# The biaxial strain in the (001) plane that gives MnInNi2 (Heusler) a chosen Fermi velocity

The target is a Fermi velocity of 4.272 ×10⁵ m/s for MnInNi2 (Heusler), within 0.020 ×10⁵ m/s. The setting to vary is biaxial strain in the (001) plane. Each run uses PBEsol in FLEUR MaX-R8.1. A separate method was used for the structures. They were relaxed with PBE first. The settings at which a calculation may be performed are restricted to -2.4, -1.6, -0.8 and 0 %.

The first result is 4.609 ×10⁵ m/s. It comes from the run at 0 %. The first run used a setting at one end of the range. Its result was too high. Only settings on one side remain. The next run uses -1.6 %. It gives 4.394 ×10⁵ m/s.

A straight line through the last two runs reaches the target at about -2.51 %. The nearest available setting is -2.4 %. It gives 4.267 ×10⁵ m/s. The value is close enough to the target. No further runs are needed.

Below is a summary of all runs. They follow the order in which they were carried out.

```
strain (%)	mean Fermi velocity (×10⁵ m/s)
0	4.609
-1.6	4.394
-2.4	4.267
```